Tuning the mean nearest-neighbour distance of Cd4HgS5 (Imm2) by biaxial strain in the (001) plane

Aim of this experiment: find the biaxial strain in the (001) plane that brings the mean nearest-neighbour distance of Cd4HgS5 (Imm2) to 2.5577 Å (tolerance 0.0010 Å). Method: Stillinger-Weber, as implemented in LAMMPS 22 Jul 2025. Keep in mind that calculations are possible at 0, +1, +2 and +3 % and at no other settings.

At 0 %, the first calculation gives 2.5274 Å.
Known from physics: stretching a crystal usually moves its atoms apart. With the current value too low, the search moves to +1 % and obtains 2.5378 Å.
A straight line through the two latest points gives about +2.9 %. We run the nearest available setting, +3 %, and get 2.5572 Å.
Since this value is within the tolerance, we stop here, after three runs.